Candidate by candidate, r2SCAN+rVV10 calculations in VASP 6.6.1 test 10 crystals of space group Cm for an effective electron mass within 0.02 mₑ of 0.53 mₑ. We take the structures as relaxed with r2SCAN+D3(BJ) and do not relax them again. The following table collects the minimum direct gap of each candidate, as known from earlier calculations.

```
candidate	minimum direct gap (eV)
WMoSe2S2	1.602
AlB4As2N3	1.734
In2TeSe	0.672
SnSeS	1.074
InB4As2N3	1.114
Pt2Sn2SeS7	1.590
Sn3Se5S	1.058
Mo4Se7S	1.473
Ga6Te2Se3S	1.174
WMo3S8	1.638
```

Among crystals of space group Cm, a larger minimum direct gap mostly goes with a larger effective electron mass, according to earlier results. The search uses this to pick its next candidate. For Ga6Te2Se3S, the first candidate, the calculation returns 0.20 mₑ. Too low. We turn to AlB4As2N3, whose minimum direct gap is larger at 1.734 eV, and obtain 0.54 mₑ. That matches the target of 0.53 mₑ, and the search ends after two runs.